**ScTaB4 (Pmmm): setting the density by means of the biaxial strain in the (001) plane**

To determine the biaxial strain in the (001) plane at which ScTaB4 (Pmmm) attains a density of 8.26 g/cm³, within 0.01 g/cm³, a series of PET-OMAD-S calculations was carried out in UPET 0.3.1. Only the settings -1.5, -1, -0.5 and 0 % can be examined, as the runs are restricted to these values.

The first calculation, at 0 %, gives 8.09 g/cm³. It is known that stretching a crystal usually lowers its density. As the result so far was too low, the search continued with −0.5 %, yielding 8.16 g/cm³.

A straight line through the last two results reaches the target at about −1.21 %. The nearest available setting is −1 %, which gives 8.23 g/cm³. A further step in the same direction, to −1.5 %, yields 8.30 g/cm³. Although the target of 8.26 g/cm³ lies between the values obtained at the neighbouring settings −1.5 % and −1 %, neither value is within the tolerance, so the search found no setting. The nearest result, 8.23 g/cm³, belongs to −1 %, and interpolating along a straight line gives about −1.21 % as the point where the target would be reached.